# Looking through indium-doped crystals for a set value of substitution energy

Our target is a substitution energy of -0.75 eV, within 0.03 eV, among 11 indium-doped crystals. The substitution energy is calculated one crystal at a time with PBEsol in VASP 6.6.1.

From earlier calculations we already know the distance to the site's neighbours of each candidate:

| candidate | crystal structure | defect | mean distance to neighbours (Å) |
|---|---|---|---|
| TiAl | P4/mmm | In-doped, cell of 32 atoms | 2.880 |
| Si3GeSnC3 | P3m1 | In-doped, cell of 32 atoms | 2.733 |
| MgGePb2N4 | I-4 | In-doped, cell of 32 atoms | 2.157 |
| NiSi3P4 | I-42m | In-doped, cell of 32 atoms | 2.473 |
| CdSe | zinc blende | In-doped, cell of 32 atoms | 2.699 |
| PtBi2 | P31m | In-doped, cell of 27 atoms | 2.766 |
| GaAlSb2 | Pm | In-doped, cell of 24 atoms | 2.777 |
| Si2GeN4 | Cc | In-doped, cell of 28 atoms | 2.056 |
| MoPb2 | P6_422 | In-doped, cell of 27 atoms | 3.230 |
| RbCdF3 | cubic perovskite | In-doped, cell of 35 atoms | 2.129 |
| Mg2Cd3Ag3 | P-6m2 | In-doped, cell of 24 atoms | 2.994 |

Earlier results for indium-doped crystals show that those with a larger distance to the site's neighbours mostly have a lower substitution energy. We use this to guide the choice. Starting with In-doped GaAlSb2, we get 0.17 eV. Above the target, so we choose In-doped MoPb2, whose distance to the site's neighbours of 3.230 Å is larger, and obtain -0.73 eV. This is the crystal we were looking for, found after two runs.